## Crystals of space group R-3c selected by their elastic constant C33

Among 8 crystals of space group R-3c, we search for one whose elastic constant C33 equals 228 GPa to within 9 GPa. Each candidate is calculated in turn with SevenNet-l3i5 in SevenNet.

As a starting point, the following table gives the formation energy of each candidate, taken from earlier calculations.

\begin{tabular}{lr}
\hline
candidate & formation energy (eV/atom) \\
\hline
LiTaO3 & -2.695 \\
Zr3C2 & -0.717 \\
CuBiO3 & -0.749 \\
GaInSe3 & -0.306 \\
CuAg2Sn3 & 0.036 \\
ScAlO3 & -3.169 \\
CuPd2Sn3 & -0.347 \\
Ga2O3 & -1.819 \\
\hline
\end{tabular}

Earlier results for crystals of space group R-3c show that those with a higher formation energy mostly have a lower elastic constant C33. This trend guides the choice among the candidates.

A first calculation on Zr3C2 yields 292 GPa. Since the value is too high, we move to a crystal with a higher formation energy, namely CuAg2Sn3 at 0.036 eV/atom. Its result is 106 GPa. Fitting a straight line to the last two results places the target at a formation energy of about -0.458 eV/atom. Among those left, CuPd2Sn3 with -0.347 eV/atom comes closest, and the calculation returns 130 GPa. The search can be summarised briefly. Its guiding rule and the values found so far indicate a formation energy between -0.717 eV/atom and -0.347 eV/atom for the wanted crystal. No candidate left to try has a value in that window, and so the search concludes without a result. Across the three runs, the value nearest the mark was 292 GPa, obtained for Zr3C2.